# Searching crystals of space group P3m1 that contain sulfur for a given effective electron mass

Find which of 10 crystals of space group P3m1 that contain sulfur has an effective electron mass within 0.02 mₑ of 0.23 mₑ. Each candidate is calculated in turn, using GLLB-SC in GPAW. Before these calculations, the structures were relaxed with PBE. From earlier calculations, the minimum direct gaps of the candidates are as follows.

| candidate | minimum direct gap (eV) |
|---|---|
| Zn6Te2Se3S | 0.8 |
| Zn2Hg3PbS6 | 1.1 |
| ZnPbSeS | 2.2 |
| BeCd2SeS2 | 2.1 |
| MgZnCdS3 | 3.1 |
| CaBe2CS | 3.5 |
| Mg2Zn2SeS3 | 3.1 |
| Zn7HgS8 | 2.8 |
| Zn3HgS4 | 1.8 |
| Mg3HgS4 | 2.5 |

Among crystals of space group P3m1 that contain sulfur, a larger minimum direct gap has mostly gone with a larger effective electron mass in earlier results, and we use this to choose.

1. The calculation for Zn2Hg3PbS6, taken first, gives 0.15 mₑ.
2. The result is too low, so a crystal with a larger minimum direct gap comes next: Zn3HgS4, with a minimum direct gap of 1.8 eV. It gives 0.17 mₑ.
3. The value is too low. Moving to a larger minimum direct gap, BeCd2SeS2 (2.1 eV) gives 0.19 mₑ.
4. A straight line through the last two results puts the target at a minimum direct gap of about 2.7 eV. Of those left, Zn7HgS8 is nearest (2.8 eV) and gives 0.19 mₑ.
5. Too low. We therefore take Mg2Zn2SeS3, whose minimum direct gap is larger (3.1 eV), and obtain 0.23 mₑ.

That matches the target within the tolerance, and the search is complete after five runs.